Target: an in-plane stress of -4.29 GPa for NiPd2PtSi4 (Pm), within 0.40 GPa. To get there, the biaxial strain in the (001) plane is changed and each run is calculated in CP2K with PBE. Runs can be done only at -2, -1, +1 and +2 %.

The first setting tried is +1 %, which gives 2.14 GPa. Current value too high. As more stretching needs more tensile stress, -2 % is the setting to try now. It gives -4.55 GPa. Close enough to -4.29 GPa. Stopped after two runs. Interpolation between the runs puts exactly -4.29 GPa at about -1.88 %.